### Finding the biaxial strain in the (0001) plane at which GaInO3 (R32) reaches the wanted in-plane stress

Goal: the biaxial strain in the (0001) plane at which the in-plane stress of GaInO3 (R32) reaches 3.5 GPa, within 0.8 GPa. Calculations with PET-OMat-S in UPET answer this. Calculations can be run at -2.4, -1.2, +1.2 and +2.4 % and at no other settings.

The first run, at -1.2 %, gives -4.2 GPa. It is known that more stretching needs more tensile stress. With the value too low, the next setting is +2.4 %, and it gives 7.7 GPa. A straight line through the last two results meets the target at about +1.1 %, so we run at the nearest available setting, +1.2 %, and get 3.8 GPa. The target, 3.5 GPa, is met within tolerance. Search complete.